## Screening of crystals of space group P-3m1 that contain oxygen for a given shear modulus

Which of 13 crystals of space group P-3m1 that contain oxygen has a shear modulus of 55 GPa, within 2 GPa? Shear modulus is calculated for one candidate at a time with MACE-MPA-0 in MACE.

The table lists the formation energy of every candidate, taken from earlier calculations.

| candidate | formation energy (eV/atom) |
|---|---|
| ScInCu2O4 | -1.895 |
| ScIn2Cu3O6 | -1.689 |
| Y2CuAgO4 | -2.455 |
| Sr3Ti2RuO9 | -2.841 |
| LuScIn2O6 | -2.647 |
| InAu2BiO4 | -0.948 |
| YInCu2O4 | -1.880 |
| YScAl2O6 | -3.377 |
| YSc2BiO6 | -3.075 |
| LaYSc2O6 | -3.650 |
| Sr2MgNb2PbO9 | -2.742 |
| ScTlCu2O4 | -1.599 |
| ScGaCu2O4 | -1.967 |

For crystals of space group P-3m1 that contain oxygen, earlier results indicate that the shear modulus is mostly lower where the formation energy is higher. Candidates are selected accordingly. For InAu2BiO4, the first candidate, the calculation gives 25 GPa. The result falls short of the target. The next choice, ScGaCu2O4, has a lower formation energy of -1.967 eV/atom and gives 46 GPa. A straight line through the last two results puts the target at a formation energy of about -2.404 eV/atom. Of the candidates left, Y2CuAgO4 comes nearest, at -2.455 eV/atom, and it gives 32 GPa. Y2CuAgO4 does not follow the rule of thumb: its result lies further from the target. Formation energy alone does not determine the outcome. Since the value is below the target, YScAl2O6 is chosen for its lower formation energy (-3.377 eV/atom). Result: 86 GPa. Fitting a straight line to the last two points gives a formation energy of about -2.848 eV/atom. Sr3Ti2RuO9, at -2.841 eV/atom, is the nearest match left. It yields 81 GPa. This is too high, so a crystal with a higher formation energy is next: LuScIn2O6, with -2.647 eV/atom. It gives 56 GPa. Search complete: this crystal meets 55 GPa.